At which biaxial strain in the (100) plane does the mean nearest-neighbour distance of Na2Zn2O3 (P4_32_12) come to 2.0501 Å, within 0.0009 Å? Calculations with PBEsol, performed in VASP, are used to answer this. Only the following settings can be evaluated: -1, 0, +1 and +2 %.

The starting point is -1 %. The result there is 2.0327 Å. At this stage the result is too low. It is known that stretching a crystal usually moves its atoms apart. The search therefore moves to 0 %, where the value is 2.0389 Å.

Using a linear estimate from the last two runs, the target lies at about +1.8 %. The nearest available setting, +2 %, gives 2.0505 Å. This satisfies the tolerance, and the search is concluded.